Finding the biaxial strain in the (001) plane that gives Zn3HgS4 (P-4m2) a chosen mean nearest-neighbour distance

Calculations with Stillinger-Weber in LAMMPS determine the biaxial strain in the (001) plane that brings the mean nearest-neighbour distance of Zn3HgS4 (P-4m2) to 2.359 Å within 0.002 Å. Runs are possible only at -2.4, -1.2, 0, +1.2 and +2.4 %.

Run 1 at 0 %: 2.372 Å. As stretching a crystal usually moves its atoms apart, a value that is too high points to -1.2 %. That run gives 2.364 Å. By a straight line through the last two runs, the target lies at about -1.9 %. Run at -2.4 %, the nearest available: 2.358 Å. That matches 2.359 Å within tolerance, and the search stops here, after three runs.